This report tracks a search: we vary the share of Mg replaced by Zn for MgO (rock salt) until its volume per atom reaches 10.02 Å³ within 0.03 Å³, calculating with PBE in Quantum ESPRESSO 7.5. We restrict the search to 0, 25, 50, 75 and 100 %, since the setup allows runs at these settings only.

The first result is 9.90 Å³, at 50 %. This is too low, and one run does not show which way to go, so we make a second run at 0 %. It gives 9.62 Å³. By a linear estimate, the target lies at about 71 %. The run at 75 %, the nearest available setting, gives 10.03 Å³. That meets the tolerance, and the search for 10.02 Å³ ends here.